The density of Sc2InN3 (I4/mmm) should come to 5.914 g/cm³, within 0.007 g/cm³. I searched for the strain along [001] under uniaxial stress that does this, using PBEsol in ABINIT 10.8.3. We can only run it at -2.4, -1.2, 0, +1.2 and +2.4 %.

At 0 %, the result was 5.848 g/cm³. The value so far is too low. We know that stretching a crystal usually lowers its density. So I tried −1.2 % next. It gives 5.883 g/cm³.

A straight line through the last two runs reaches the target at about −2.3 %. The nearest available setting is −2.4 %. It gave 5.915 g/cm³. This lies within the tolerance of the target. The search took three runs.

All runs are in the table below, first to last.

| strain (%) | density (g/cm³) |
|---|---|
| 0 | 5.848 |
| −1.2 | 5.883 |
| −2.4 | 5.915 |